## Tuning the mean nearest-neighbour distance of Ti3VO8 (Cmmm) by biaxial strain in the (100) plane

The biaxial strain in the (100) plane is sought at which the mean nearest-neighbour distance of Ti3VO8 (Cmmm) comes to 1.93 Å, within 0.01 Å. The mean nearest-neighbour distance is calculated with MACE-MPA-0 in MACE. Restriction: the setting is limited to -2.4, -1.2, 0, +1.2 and +2.4 %.

Run 1 (0 %): 1.96 Å. Result so far: too high. Known relation: stretching a crystal usually moves its atoms apart. Next setting accordingly: -2.4 %. Value: 1.93 Å. This is within the tolerance, and the search ends.